**Selecting among crystals of space group Pm-3m by volume per atom**

This part of the data set looks for a crystal among 12 crystals of space group Pm-3m whose volume per atom is 26.2 Å³, to within 0.7 Å³. Candidates are calculated one after the other with PBE in VASP. Each candidate's mean atomic mass was already known, and these values are collected below.

| candidate | mean atomic mass (u) |
|---|---|
| Lu4C3 | 105.1 |
| Y3Be2 | 56.9 |
| YZn3Hg | 97.1 |
| Na3LaO3 | 36.6 |
| Zr2B3 | 43.0 |
| Zr3PN3 | 49.5 |
| Ga3InN4 | 47.5 |
| Sc3TeBr | 68.5 |
| Ba4Te3 | 133.2 |
| Ta3SiO4 | 79.4 |
| Sr3W4 | 142.6 |
| SnPb3S4 | 108.6 |

Since earlier results for crystals of space group Pm-3m show that those with a higher mean atomic mass mostly also have a larger volume per atom, the mean atomic mass served as a guide in choosing the next candidate. The search starts with Zr2B3, whose volume per atom comes out at 15.1 Å³. Being below the target, this calls for a higher mean atomic mass. The next candidate is therefore Ta3SiO4, whose mean atomic mass of 79.4 u leads to 11.5 Å³. The result for Ta3SiO4 moved away from the target, against the rule of thumb, which shows that the mean atomic mass is not all that matters. The search continues from here. Since the value lies below the target, the search moves to a higher mean atomic mass and takes Ba4Te3 (133.2 u), which yields 50.2 Å³. The last two results, joined by a straight line, point to a mean atomic mass of about 99.8 u. Since YZn3Hg comes nearest among those left, with 97.1 u, it is calculated next and gives 23.7 Å³. From a straight line through the previous two points, the target should correspond to a mean atomic mass of about 100.5 u. The candidate nearest to this is Lu4C3, with 105.1 u, which gives 16.8 Å³. Contrary to the rule of thumb, Lu4C3 took the value further from the target. The mean atomic mass evidently does not decide the outcome by itself, and the search goes on. Since the value lies below the target, the search moves to a higher mean atomic mass and takes SnPb3S4 (108.6 u), which yields 26.6 Å³. This crystal is therefore the one the search was looking for, found after six runs.